## Screening of crystals that contain cadmium for a target Fermi velocity

Which of 11 crystals that contain cadmium has a Fermi velocity of 3.13 ×10⁵ m/s within 0.50 ×10⁵ m/s? Candidates are calculated one after the other with r2SCAN in the unnamed code. All calculations used geometries relaxed beforehand with PBEsol.

The mean atomic mass of each candidate is already known and is listed below.

```
candidate  structure  mean atomic mass (u)
LuVCd           I4mm                 112.8
Cd2AgAu         Pmm2                 132.4
CdSnTe2         R-3m                 121.6
CdCoO2          R-3m                  50.8
GdCd       CsCl type                 134.8
HfVCd           I4mm                 113.9
ScVCd           I4mm                  69.4
ZrAlCd2      Heusler                  85.8
TiVCd           I4mm                  70.4
ZnCd           Fd-3m                  88.9
CdSnSb2          R3m                 118.7
```

The selection uses a trend from earlier results for crystals that contain cadmium: where the mean atomic mass is higher, the Fermi velocity is mostly higher.

First run: GdCd, with a Fermi velocity of 4.92 ×10⁵ m/s.

Since the value is above the target, CdSnTe2 is chosen next for its lower mean atomic mass of 121.6 u. It yields 6.03 ×10⁵ m/s.

CdSnTe2 moved the result away from the target. The mean atomic mass is evidently an incomplete guide, and the search continues. Since the value is above the target, LuVCd is chosen next for its lower mean atomic mass of 112.8 u. It yields 2.62 ×10⁵ m/s.

Fitting a straight line to the last two points, the target corresponds to a mean atomic mass near 114.1 u. HfVCd, at 113.9 u, is the nearest candidate left and yields 2.81 ×10⁵ m/s.

This meets the target of 3.13 ×10⁵ m/s, so the search ends with this crystal after four runs.